**Share of Co replaced by Rh needed for a target density in Co2CuAg (Cm)**

Task: find the share of Co replaced by Rh at which the density of Co2CuAg (Cm) reaches 9.9 g/cm³, within 0.1 g/cm³. Calculations with MACE-MPA-0 in MACE. Runs are available only at 0, 25, 50, 75 and 100 %.

Run 1, at 0 %: 9.2 g/cm³. Result of the first run is below the target. That run already sat at the limit of the range, so the search can only move one way. 25 % gives 9.6 g/cm³. A line through the last two results gives about 44 %. Nearest setting is 50 %, result 9.9 g/cm³. That meets the tolerance. No further runs needed.